For W3MoO12 (P4/mmm), the biaxial strain in the (110) plane is varied until the volume per atom reaches 13.492 Å³ within 0.030 Å³, with each run calculated by LDA in VASP 6.6.1. At settings other than -2, -1, 0, +1 and +2 %, no runs could be done.

A first run at 0 % results in 13.563 Å³.

Up to this point the value was too high. It is known that stretching a crystal usually gives it more volume, so the search moved to -2 % and obtained 13.236 Å³.

With the target between the values at -2 % and 0 %, the next setting is -1 %, which gives 13.400 Å³.

The search ended without a match. Between the adjacent settings -1 % and 0 % the result passes 13.492 Å³, but neither setting is within the tolerance. The best is 0 %, with 13.563 Å³, and a straight line between the two points reaches the target at about -0.4 %.